The aim was to find the share of Ta replaced by Ag that brings the formation energy of Ta5W3 (Im-3m) to 1.051 eV/atom, within a tolerance of 0.003 eV/atom, on the basis of PBE calculations carried out in VASP 6.6.1. Runs can be carried out only at 0, 60, 80 and 100 %, with no intermediate settings.

A first calculation at 0 % gives a value of -0.059 eV/atom. With the first run placed at one end of the range of settings and its result too low, all remaining candidates lie on a single side. Among them, 60 % comes next, and it gives 0.760 eV/atom. The linear estimate based on the last two runs is about 81 %, and the closest setting that can be used, 80 %, gives 1.042 eV/atom. The value approaches the target but does not yet reach it. Going further, to 100 %, gives 1.050 eV/atom. This value is within the tolerance, so the search ends after four runs.